Using VASP with PBE+D3(BJ), we calculate the energy above the bulk of 11 single layers that contain iodine one at a time, until one reaches 0.236 J/m² within 0.020 J/m². Known values of the mean nearest-neighbour distance, taken from earlier calculations, are given for all candidates in the table.

```json
[
  {"candidate": "ScPd5I2", "mean nearest-neighbour distance (Å)": 2.7500},
  {"candidate": "PdPtAsI", "mean nearest-neighbour distance (Å)": 2.5557},
  {"candidate": "SnPbI6", "mean nearest-neighbour distance (Å)": 2.9459},
  {"candidate": "InAgI4", "mean nearest-neighbour distance (Å)": 2.9372},
  {"candidate": "TiPI", "mean nearest-neighbour distance (Å)": 2.5659},
  {"candidate": "NiI2", "mean nearest-neighbour distance (Å)": 2.7167},
  {"candidate": "SnPb3I8", "mean nearest-neighbour distance (Å)": 3.2238},
  {"candidate": "Sb2I3Cl3", "mean nearest-neighbour distance (Å)": 2.8184},
  {"candidate": "PbI2", "mean nearest-neighbour distance (Å)": 3.2452},
  {"candidate": "HfIN", "mean nearest-neighbour distance (Å)": 2.4434},
  {"candidate": "IrAsI", "mean nearest-neighbour distance (Å)": 2.5649}
]
```

For single layers that contain iodine, earlier results mostly pair a larger mean nearest-neighbour distance with a lower energy above the bulk. Candidates are picked with this in mind.

1. Starting from SnPb3I8, the calculated energy above the bulk is 0.194 J/m².
2. Too low. Moving to a smaller mean nearest-neighbour distance, we try SnPbI6 (2.9459 Å) and get 0.223 J/m².

With this result, the crystal that was looked for is found after two runs.